**Finding the strain along [001] under uniaxial stress that gives SiGeO4 (C2) the wanted minimum direct gap**

Task: find the strain along [001] under uniaxial stress at which the minimum direct gap of SiGeO4 (C2) reaches 5.18 eV, within 0.01 eV. Calculations use r2SCAN in GPAW. We can run at 0, +1.5, +3 and +4.5 % and at no other setting.

We begin at 0 % and get 5.12 eV.

Run one was made at an extreme setting and came out too low. That leaves settings on one side only. +3 % is next, with a result of 5.18 eV.

This falls within the tolerance, and the search is done.